## TiC (rock salt): adjusting isotropic strain to reach a chosen volume per atom

We determine the isotropic strain for which the volume per atom of TiC (rock salt) equals 11.1 Å³ within 0.1 Å³, and we do so by running PBE calculations in the unnamed code. For this question, the available settings are -2.38, 0, +3.02 and +5.97 %, and we cannot compute any values in between.

The first run, at 0 %, gives 10.2 Å³. So far the result is too low. We know that a stretched lattice has more volume per atom. This points to +3.02 %, which yields 11.1 Å³. This meets the target of 11.1 Å³ within the tolerance, and the search finishes after two runs.